The search looks among 13 crystals that contain antimony for one with a volume per atom of 29.75 Å³ ± 0.50 Å³. Candidates are calculated one by one with r2SCAN in the unnamed plane-wave code.

The mean atomic mass of each candidate, known beforehand, is listed here.

| candidate | mean atomic mass (u) |
|---|---|
| GaIn3Sb2P2 (Cmm2) | 90.0 |
| La2BeSb2S (P-6m2) | 93.7 |
| Cu5SbAsO10 (P1) | 39.7 |
| Al3GaSbAs2P (Pm) | 56.7 |
| Ga2In2Sb3P (P-42m) | 95.7 |
| Al4Sb3As (P-43m) | 68.5 |
| NbFeSb (half-Heusler) | 90.2 |
| InBSbN (R3m) | 65.3 |
| BiSbTe2O2 (Cmmm) | 103.0 |
| MgSiSbAs (I2_12_12_1) | 62.3 |
| NaLiSb2Se4 (Pmm2) | 73.7 |
| Ga5InSb6 (P3m1) | 99.5 |
| Ga2SbP (Pmc2_1) | 73.0 |

Within crystals that contain antimony, earlier results link a higher mean atomic mass to a larger volume per atom in most cases. Candidates are chosen with this in mind.

First, Cu5SbAsO10 is calculated. Its volume per atom is 11.90 Å³. Too low. Next is Ga2In2Sb3P, whose mean atomic mass is higher at 95.7 u. Result: 29.50 Å³. This value matches the target of 29.75 Å³ within the tolerance, so the search ends with this crystal.